### Picking out one of the crystals that contain oxygen with a given mean nearest-neighbour distance

We have 11 crystals that contain oxygen and want the one whose mean nearest-neighbour distance is 3.04 Å, within 0.02 Å. Each candidate gets its own PBEsol calculation in GPAW, one after another. We already know the mean atomic mass of all the candidates:

```json
[
  {"candidate": "NaGeNO", "structure": "Pca2_1", "mean atomic mass (u)": 31.41},
  {"candidate": "TiVO4", "structure": "Pmc2_1", "mean atomic mass (u)": 27.13},
  {"candidate": "TiSiGe2O8", "structure": "Pmmn", "mean atomic mass (u)": 29.10},
  {"candidate": "Sr2TeO", "structure": "P4/mmm", "mean atomic mass (u)": 79.71},
  {"candidate": "LaVO3", "structure": "Imma", "mean atomic mass (u)": 47.57},
  {"candidate": "AlTlO2", "structure": "Fd-3m", "mean atomic mass (u)": 65.84},
  {"candidate": "ZrSi2GeO8", "structure": "C2/m", "mean atomic mass (u)": 29.00},
  {"candidate": "TiPO4", "structure": "Cmcm", "mean atomic mass (u)": 23.81},
  {"candidate": "Na2TaNbO6", "structure": "P4/mmm", "mean atomic mass (u)": 41.58},
  {"candidate": "CaTa4Sn3O14", "structure": "R-3m", "mean atomic mass (u)": 61.09},
  {"candidate": "Ba3SnO4", "structure": "Amm2", "mean atomic mass (u)": 74.34}
]
```

What guides the choice is a trend in earlier results for crystals that contain oxygen: where the mean atomic mass is higher, the mean nearest-neighbour distance is mostly larger too.

Beginning with Ba3SnO4, we get a mean nearest-neighbour distance of 2.43 Å.

The value is too low. The next choice is therefore Sr2TeO, which has a higher mean atomic mass of 79.71 u, and its result is 3.05 Å.

With that result, close to 3.04 Å, this crystal is the one the search was looking for.